**Using the share of Zn replaced by Mg to bring the effective hole mass of ZnTe (zinc blende) to a wanted value**

For ZnTe (zinc blende), we look for the share of Zn replaced by Mg at which the effective hole mass comes to 0.359 mₑ, allowing a deviation of 0.010 mₑ. Each run uses PBE+D3 in SIESTA 5.4.2. Calculations are available only at the following settings: 0, 25, 50, 75 and 100 %.

A first calculation at 25 % returns 0.243 mₑ.

Because the result is too low and one run gives no direction, we add a run at 75 %, which yields 0.359 mₑ. The search ends at 75 % with 0.359 mₑ, after two runs.